Selection among crystals that contain gold by band gap

Problem: which of 10 crystals that contain gold has a band gap of 1.1 eV within 0.1 eV? The band gap is calculated one candidate at a time with TPSS in Quantum ESPRESSO. Structures: relaxed with PBEsol prior to these calculations. Values of mean atomic mass, already known for all candidates, are as follows.

| candidate | structure | mean atomic mass (u) |
|---|---|---|
| NaAgAu2O2 | Cmme | 92.8 |
| Cs4Au6S5 | P31m | 124.9 |
| Au3Pd | Cu3Au type | 174.3 |
| CdAu | Pmma | 154.7 |
| RbAu3PBr | P3m1 | 131.2 |
| RbAu3PI | P3m1 | 139.0 |
| CdAu | WC type | 154.7 |
| MnCdAu2Cl6 | R3 | 77.4 |
| Rb4Au6S5 | P31m | 112.3 |
| AgAuO | Cmme | 106.9 |

In earlier results for crystals that contain gold, the band gap mostly falls as the mean atomic mass rises: a higher mean atomic mass goes with a smaller band gap. The candidates are chosen accordingly.

Calculation begins with MnCdAu2Cl6, which gives 1.6 eV. The result exceeds the target. The next candidate has a higher mean atomic mass: NaAgAu2O2 (92.8 u), giving 1.1 eV. This crystal is the one sought, and the search ends after two runs.